## Searching among point defects in crystals that contain oxygen for a chosen change in volume per atom

We want a crystal with a change in volume per atom of -3.243 %, to within 0.400 %, from a list of 12 point defects in crystals that contain oxygen. The calculations, with PET-OMat-S in UPET 0.3.1, go one candidate at a time.

The table below gives the distance to the site's neighbours for each candidate, taken from earlier calculations.

| candidate | crystal structure | defect | mean distance to neighbours (Å) |
|---|---|---|---|
| K2NbSbO6 | Amm2 | 8.33% N | 2.068 |
| IrO2 | P4_2/mnm | Mn-doped, cell of 24 atoms | 2.034 |
| MgSO4 | Cmcm | 16.7% Cu | 2.168 |
| Mg2ZnO3 | P-3m1 | Cl-doped, cell of 24 atoms | 2.424 |
| HfSn3O8 | C222 | 4.17% N | 2.124 |
| TiNbO4 | Pmma | Ru-doped, cell of 24 atoms | 2.087 |
| MgZn2O3 | Cm | 12.5% In | 2.144 |
| ZnCdO2 | R3m | Al-doped, cell of 28 atoms | 1.804 |
| ZrTiO4 | C2/m | V-doped, cell of 36 atoms | 1.956 |
| MgGeO3 | R-3 | 16.7% S | 2.551 |
| Sc2Si2O7 | C2/m | 25% Pb | 2.365 |
| Ta2NbSbO10 | Cm | 10% N | 2.016 |

For point defects in crystals that contain oxygen, earlier results suggest a useful rule: where the distance to the site's neighbours is larger, the change in volume per atom is mostly larger too. This helps decide which candidate to try. First in line is MgGeO3 with 16.7% S, with a result of 20.749 %. This is too high, so the next candidate should have a smaller distance to the site's neighbours: V-doped ZrTiO4, with 1.956 Å. It gives -0.154 %. A linear estimate from the two latest results suggests a distance to the site's neighbours of roughly 1.868 Å. Among those not yet tried, Al-doped ZnCdO2 is nearest, with 1.804 Å. Its result is -3.169 %. The value now falls within the accepted range around the target, so this is the crystal the search was after.